We look for the biaxial strain in the (010) plane that brings the volume per atom of MnCoNiPd (Pmm2) to 12.24 Å³, allowing a tolerance of 0.02 Å³. The calculations use PBEsol in VASP. Calculations are available only at -1, 0, +1 and +2 %, so the answer has to be one of these settings.

We begin at -1 % and obtain 12.07 Å³. The value so far is too low. Since stretching a crystal usually gives it more volume, the next setting to try is +1 %, which gives 12.27 Å³. Since the target falls between the values at -1 % and +1 %, we try 0 %, which lies in between, and obtain 12.18 Å³. No available setting meets the tolerance. The neighbouring settings 0 % and +1 % bracket 12.24 Å³, yet both miss it. +1 % comes closest, with 12.27 Å³, and linear interpolation puts the target at roughly +0.7 %.